How the biaxial strain in the (001) plane is chosen to give Ni2PI (Cm) a wanted volume per atom

In this example, the biaxial strain in the (001) plane is sought at which the volume per atom of Ni2PI (Cm) reaches 17.726 Å³, within 0.050 Å³. The question is answered by calculations with PET-MAD-S 1.6 in UPET. The choice of settings is limited, since a run can be set up only at 0, +1.2, +2.4 and +3.6 %.

The search is started at 0 %, where 17.617 Å³ is obtained. A value that is too low has been obtained. As stretching a crystal usually gives it more volume, the next run is made at +2.4 %. This run yields 18.118 Å³. At 0 % and +2.4 %, one result is above the target and the other below it. A run at +1.2 %, between the two, gives 17.846 Å³. No available setting gives a result within the tolerance. The target, 17.726 Å³, falls between the results of 0 % and +1.2 %, which are adjacent settings. Of these, 0 % comes closest, with 17.617 Å³. If a straight line is drawn between the two results, it meets the target at roughly +0.6 %.